**Finding the strain along [1-100] under uniaxial stress at which SiGe5N8 (R-3m) reaches a target density**

We sought the strain along [1-100] under uniaxial stress at which the density of SiGe5N8 (R-3m) reaches 6.428 g/cm³, within 0.007 g/cm³, using LDA calculations in CP2K. Only the settings -3.6, -2.4, -1.2 and 0 % are accessible in the present set of runs.

The first run, at -2.4 %, gives 6.480 g/cm³.

At this stage the result was too high. It is known that stretching a crystal usually lowers its density, so -1.2 % was chosen next, giving 6.431 g/cm³. This meets the target: at -1.2 %, the value is 6.431 g/cm³, after two runs in total.